Calculations at the PBE level in VASP 6.6.1 are used here to find at which biaxial strain in the (001) plane the mean nearest-neighbour distance of HfVN2 (Pmmm) equals 2.155 Å, within 0.002 Å. At present, the calculations can be carried out at -2.25, -1.5, -0.75 and 0 % only.

The first run, at -1.5 %, gives 2.171 Å. Our value at this stage is too high, and stretching a crystal usually moves its atoms apart. The next setting is therefore -2.25 %, with a result of 2.154 Å. This lies within the tolerance, so the search ends here. By interpolation, the value would be exactly 2.155 Å at about -2.206 %.